This study addressed the pressure required for a density of 6.962 g/cm³ in ZrAs (P6_3/mmc), within 0.040 g/cm³. The density was calculated with r2SCAN using the unnamed plane-wave code. Only the settings 0, 4, 8 and 16 GPa were available for the calculations.

The starting point was 16 GPa, with a result of 7.467 g/cm³.
Because pressure raises the density and the last result was too high, the search proceeded to 8 GPa. This run gave 7.127 g/cm³.
Drawing a straight line through the last two points gave an estimate of about 4.1 GPa. The nearest available setting was 4 GPa, which gave 6.939 g/cm³.
The target of 6.962 g/cm³ was thus met within the tolerance, and no further runs were made.